The density of AlCuSe2 (I-42d) and the biaxial strain in the (100) plane needed to hit the target

The question was what biaxial strain in the (100) plane brings the density of AlCuSe2 (I-42d) to 4.77 g/cm³, give or take 0.01 g/cm³. I searched for the answer with r2SCAN in the unnamed plane-wave code. The settings available to me are -2, -1, 0, +1 and +2 %, and nothing in between.

At −1 %, the first result was 4.81 g/cm³.

The value so far was too high. Since stretching a crystal usually lowers its density, I knew which side to go to, and the next run at 0 % gave 4.77 g/cm³.

This is close enough to 4.77 g/cm³, and the search ended with that run.